Screening crystals of space group Cc for a desired Debye temperature

This search covers 9 crystals of space group Cc. The target is a Debye temperature of 475 K, within 20 K, calculated with MACE-MPA-0 in MACE for one candidate at a time.

For each candidate, previous calculations provide the mean nearest-neighbour distance, as shown below.

```
candidate    mean nearest-neighbour distance (Å)
GaCuHg2Se3S                                2.453
GaSbSe3                                    2.482
SrGa2O4                                    1.948
TiGeN2O                                    1.816
Mg2SiGeO6                                  1.763
AlGaInN3                                   1.951
ScIn2N3                                    2.131
Ca2MgSe3                                   2.690
CuAgAsS3                                   2.319
```

Earlier results for crystals of space group Cc show that those with a larger mean nearest-neighbour distance mostly have a lower Debye temperature. This guides the choice of candidates.

First, GaCuHg2Se3S is calculated, giving 186 K. Since the result is too low, SrGa2O4 is chosen next for its smaller mean nearest-neighbour distance of 1.948 Å. The result is 376 K. The result falls short of the target, so the search turns to a smaller mean nearest-neighbour distance. With Mg2SiGeO6, whose mean nearest-neighbour distance is 1.763 Å, the value is 635 K. A straight line through the last two results puts the target at a mean nearest-neighbour distance of about 1.877 Å. Of the candidates left, TiGeN2O comes nearest (1.816 Å), and it gives 404 K. The search ends here without a match. On the results so far and the rule guiding the search, the sought crystal should have a mean nearest-neighbour distance between 1.763 Å and 1.816 Å, but none of the untried candidates falls in that range. The nearest result was that of TiGeN2O, at 404 K.